Picking a crystal from niobium-doped crystals by its maximum gap near the Fermi level

In this example we had 11 niobium-doped crystals and wanted to find one with a maximum gap near the Fermi level of 1.469 eV, within 0.100 eV. We calculated the maximum gap near the Fermi level with r2SCAN in VASP, one candidate at a time.

The following table shows the distance to the site's neighbours for each candidate, taken from earlier calculations.

```
candidate,crystal structure,defect,mean distance to neighbours (Å)
MgWO4,P2/c,"Nb-doped, cell of 24 atoms",2.0269
WO3,P-42_1m,"Nb-doped, cell of 32 atoms",1.9794
Na2WO4,spinel,"Nb-doped, cell of 28 atoms",1.8554
Zr3HfO8,Amm2,"Nb-doped, cell of 24 atoms",2.0022
Sn4Se3S5,R3m,"Nb-doped, cell of 24 atoms",2.5672
ZrHf2SnO8,Pmmm,"Nb-doped, cell of 24 atoms",2.0707
ZrO2,P4_2/nmc,"Nb-doped, cell of 24 atoms",2.0046
TiSiC2,P3m1,"Nb-doped, cell of 36 atoms",2.0303
HfSiC2,R3m,"Nb-doped, +2.25% biaxial strain in the (0001) plane, cell of 28 atoms",2.0723
Hf2GeSnO6,–,"Nb-doped, sheet, cell of 30 atoms",2.0562
ScTaO4,P2/c,"Nb-doped, cell of 24 atoms",2.0094
```

We used a trend seen in earlier results for niobium-doped crystals: those with a larger distance to the site's neighbours mostly had a smaller maximum gap near the Fermi level. This guided which candidate we picked.

Our first calculation was for Nb-doped MgWO4, which gave 3.241 eV.

Too high. We moved to a crystal with a larger distance to the site's neighbours and chose Nb-doped HfSiC2, at 2.0723 Å. Its result was 1.482 eV.

Its result fell within the tolerance of the target, and we ended the search after two runs.